Locating the biaxial strain in the (001) plane at which Fe2CoNi (P4/mmm) attains a required density

To identify the biaxial strain in the (001) plane giving a density of 9.535 g/cm³ (tolerance 0.007 g/cm³) for Fe2CoNi (P4/mmm), we performed LDA calculations in VASP at several settings. Runs are available at -0.5, 0, +0.5 and +1 % and at no other settings.

Starting at 0 %, we obtain 9.489 g/cm³.
Given that stretching a crystal usually lowers its density, and that the value found so far is too low, the search continues at -0.5 %. The result there is 9.535 g/cm³.
This lies within the tolerance, and the search ends here.